Calculations with PBEsol in Quantum ESPRESSO 7.5 are used to track down the biaxial strain in the (111) plane at which the density of Ge (diamond) comes to 5.19 g/cm³, allowing a margin of 0.01 g/cm³. Because runs can only be performed at 0, +1, +2 and +3 %, the question comes down to choosing among these settings.

The search begins at 0 %, where the result is 5.28 g/cm³. So far the result is too high. Physics offers a guide here: stretching a crystal usually lowers its density. Following that hint, the next run uses +1 % and yields 5.20 g/cm³. The result sits close enough to the target to count as a hit, and the search finishes after two runs.